## Dependence of the band gap of Al4Se3S (P3m1) on biaxial strain in the (0001) plane

Calculations with G0W0@PBE in VASP are used to find the biaxial strain in the (0001) plane at which the band gap of Al4Se3S (P3m1) is 1.93 eV, within 0.02 eV. The crystal structures used here had previously been relaxed with PBE+D3(BJ). Runs can be performed at -3, -1.5, 0, +1.5 and +3 % and at no other settings.

The initial run is made at 0 % and yields 2.12 eV. The first result lies above the target, but the direction in which to proceed cannot be inferred from one run. At -3 %, the value is 2.28 eV.

Linear estimation from the last two results places the target near +3.6 %. The closest setting available is +3 %, where the value is 1.93 eV. The result is within the tolerance, so the search is complete after three runs.